At what biaxial strain in the (0001) plane does SrCu2As2 (P-3m1) reach an in-plane stress of 1.2 GPa, to within 0.1 GPa? Calculations with PBEsol in VASP 6.6.1 answer this. The runs are restricted to -2.4, -1.2, +1.2 and +2.4 %. No other settings can be used.

At -1.2 %, the first value obtained is -1.0 GPa.
The value so far is too low. Since more stretching needs more tensile stress, the next run moves to +2.4 %, which gives 1.2 GPa.
This is within tolerance. The answer is +2.4 %, where the value is 1.2 GPa, found after two runs.